At which biaxial strain in the (100) plane does the density of FeCoPt (C2/m) reach 13.806 g/cm³, within 0.030 g/cm³? We answer this with a series of LDA calculations in SIESTA. Because the runs could be performed only at 0, +1, +2 and +3 %, the search for the wanted value is restricted to these settings.

Starting at 0 %, the calculation returns 14.151 g/cm³. The value so far was too high. Because stretching a crystal usually lowers its density, the next run used +1 %, which gave 13.976 g/cm³.

Drawing a straight line through the last two results places the target near +2.0 %. The run at +2 %, the nearest possible setting, gives 13.813 g/cm³. This lies within the tolerance, so the search ends here.

For reference, the runs discussed so far are gathered below in the sequence in which they were performed.

```
strain (%)  density (g/cm³)
0                    14.151
1                    13.976
2                    13.813
```